Here we look for a biaxial strain in the (001) plane that brings the mean nearest-neighbour distance of ZnCd2Hg3Te3S3 (Cm) to 2.5253 Å. The tolerance is 0.0008 Å. The runs use PBEsol in the unnamed code. The calculations can be done at -1, -0.5, 0, +0.5 and +1 %. No other settings are available.

The first try is at 0 %, and it gives 2.5194 Å.

With the value too low, we look to what we know: stretching a crystal usually moves its atoms apart. This points to +1 %, which gives 2.5274 Å.

The target lies between the results at 0 % and +1 %. So the next run is at +0.5 %, between the two. It gives 2.5235 Å.

The settings +0.5 % and +1 % are neighbours, and the target of 2.5253 Å lies between their results. Neither result is within the tolerance, though. The closest is +0.5 %, with 2.5235 Å. A straight line between the two results reaches the target at about +0.73 %.